PBEsol+D3 calculations in SIESTA, one candidate at a time, seek a band gap of 7.0 eV (within 0.2 eV) among 13 crystals that contain oxygen. The mean atomic mass of each candidate is already known:

```
candidate         structure  mean atomic mass (u)
SiGe3O8                Immm                    31
Mg3Zn5O8                 Pm                    33
Mg5ZnO6                C2/m                    24
Cu2O                  Pn-3m                    48
K2Zn6O7            P4_2/mnm                    39
SrCO3                  R-3c                    30
Zn2In2O5           P6_3/mmc                    49
BeO                P4_2/mnm                    13
SrSiO3     cubic perovskite                    33
Na2Li2I2O            I4/mmm                    47
MgAl2O4              spinel                    20
SrMgO4                 I422                    29
KBiO3                  R-3c                    59
```

For crystals that contain oxygen, earlier results link a higher mean atomic mass mostly to a smaller band gap. The search uses this to choose candidates.

First candidate: Cu2O, giving 0.5 eV.

The result is too low, so BeO follows, with a lower mean atomic mass of 13 u. It yields 7.1 eV.

This crystal meets the target 7.0 eV within the tolerance and ends the search after two runs.